# Target mean nearest-neighbour distance of MgSc2C2 (P-6m2): scan in biaxial strain in the (0001) plane

Target: mean nearest-neighbour distance of MgSc2C2 (P-6m2) equal to 2.175 Å (tolerance 0.001 Å). Varied: biaxial strain in the (0001) plane. Method: AM05, VASP. Runs exist for -1, -0.5, 0, +0.5 and +1 % only. Other settings are not covered.

The search starts at 0 %, which gives 2.183 Å. -0.5 % is chosen next. The value so far is too high, and stretching a crystal usually moves its atoms apart. The run with -0.5 % gives 2.179 Å. The last two runs, joined by a straight line, give an estimate of -1.00 %. At -1 %, the nearest setting available, the result is 2.175 Å. That lies within the tolerance, so no further runs are made.